# Which of the crystals with the wurtzite structure has the minimum optical phonon frequency we are after?

Using AM05 in SIESTA 5.4.2, we look for a crystal with a minimum optical phonon frequency of 56 cm⁻¹, within 8 cm⁻¹, among 8 crystals with the wurtzite structure. The candidates are calculated one by one. We already know the mean atomic mass of all candidates. They are listed below.

| candidate | mean atomic mass (u) |
|---|---|
| AlN | 20.5 |
| CdO | 64.2 |
| InP | 72.9 |
| CuBr | 71.7 |
| SiC | 20.0 |
| InSb | 118.3 |
| InAs | 94.9 |
| CuI | 95.2 |

To choose the next candidate, we use a trend seen in earlier results for crystals with the wurtzite structure: those with a higher mean atomic mass mostly have a lower minimum optical phonon frequency.

Our first run is for SiC, which gives 253 cm⁻¹. Since we are above the target, we move to a higher mean atomic mass and try InAs, with a mean atomic mass of 94.9 u. This gives 41 cm⁻¹. Too low. Next is InP, whose mean atomic mass is lower, at 72.9 u. Its result is 52 cm⁻¹. This lies within the tolerance of the target, so we have found our crystal.